This memo sets out a search among 11 silicon-doped crystals for a substitution energy of 9.56 eV within 0.10 eV, calculating one candidate at a time with r2SCAN in the unnamed code.

Previous calculations provide the change in volume per atom for each candidate, as follows.

```
candidate,crystal structure,defect,change in volume (%)
GaB2Sb2As,P3m1,"Si-doped, cell of 24 atoms",4.03
GaInN2,Cm,"Si-doped, cell of 36 atoms",-0.48
Ga2Te3,I4_1md,"Si-doped, cell of 30 atoms",-0.37
AlRu,CsCl type,"Si-doped, cell of 32 atoms",-0.56
CaC2,C2/m,"Si-doped, cell of 72 atoms",1.12
CsAgC2,P4_2/mmc,"Si-doped, cell of 32 atoms",0.34
LiAsSe2,C2/m,"Si-doped, cell of 32 atoms",-1.60
Cr3Ge2,P-6m2,"Si-doped, cell of 30 atoms",-0.49
HgP4,P2_1/c,"Si-doped, cell of 30 atoms",-0.49
Mg2GeO4,spinel,"Si-doped, cell of 56 atoms",-0.83
LiTaO3,R3c,"Si-doped, cell of 40 atoms",4.06
```

Earlier results for silicon-doped crystals show that those with a larger change in volume per atom mostly have a higher substitution energy. This guides the choice of candidates.

Starting with Si-doped CaC2, the substitution energy comes out at 2.55 eV. Next comes Si-doped LiTaO3, chosen for its larger change in volume per atom of 4.06 % because the last result was too low, and it yields 9.57 eV. This crystal meets the requirement, and no further candidates need checking.